Tuning the isotopically pure lattice thermal conductivity at 300 K of MgBe2N2 (P-3m1) by strain along [0001] under uniaxial stress

This search finds the strain along [0001] under uniaxial stress for which MgBe2N2 (P-3m1) reaches an isotopically pure lattice thermal conductivity at 300 K of 38.1 W/(m K), with a tolerance of 0.4 W/(m K). Runs use PET-MAD-S 1.6 in UPET 0.3.1. Runs are possible only at -1, -0.5, 0, +0.5 and +1 %.

At −1 %, the result is 42.3 W/(m K). The first run already used a setting at the end of the range, and its value came out too high. That leaves only the settings on one side of it, so the next run uses −0.5 %. It gives 40.8 W/(m K). A straight-line estimate gives about +0.40 %. The nearest setting, +0.5 %, yields 37.3 W/(m K). The runs at −0.5 % and +0.5 % bracket the target. At 0 %, between them, the result is 39.2 W/(m K). Look at 0 % and +0.5 %. No other setting lies between them. The target of 38.1 W/(m K) falls between their results. But both results miss the tolerance. So the search ends with +0.5 % as the closest, at 37.3 W/(m K). Drawing a straight line between the two results gives about +0.29 %.